For SnPb3O4 (I4mm), we look for the biaxial strain in the (001) plane that gives an in-plane stress of -3.09 GPa, to within 0.30 GPa. Each run is a rev-vdW-DF2 calculation in VASP. We can carry out runs at -2.4, -1.2, +1.2 and +2.4 % and at no other settings.

At +2.4 %, the starting point, the result is 2.58 GPa. So far the value is too high. Physics gives a clear hint here: more stretching needs more tensile stress. Following that hint, we move to -1.2 % and obtain -1.49 GPa. By a straight-line estimate from the two latest runs, we need about -2.6 %. The closest setting is -2.4 %, which gives -3.13 GPa. This result lies within the tolerance, which completes the search.